Using UPET with PET-OMAD-S, we search for the share of As replaced by Sb at which the volume per atom of Al3As2P (Cm) equals 23.467 Å³, allowing 0.200 Å³. Runs can be performed at 0, 25, 50, 75 and 100 %, but not at any intermediate setting.

Starting at 25 %, we obtain 22.941 Å³. Too low so far. To see which way to move, we add a run at 0 %, giving 22.031 Å³.

Fitting a straight line to the last two runs gives about 39 %. Running at 50 %, the nearest setting, yields 23.887 Å³. Between the neighbouring settings 25 % and 50 % the result passes through 23.467 Å³, yet neither run falls within the tolerance. Of the two, 50 % is closer, giving 23.887 Å³. Interpolating linearly, we expect the target at roughly 39 %.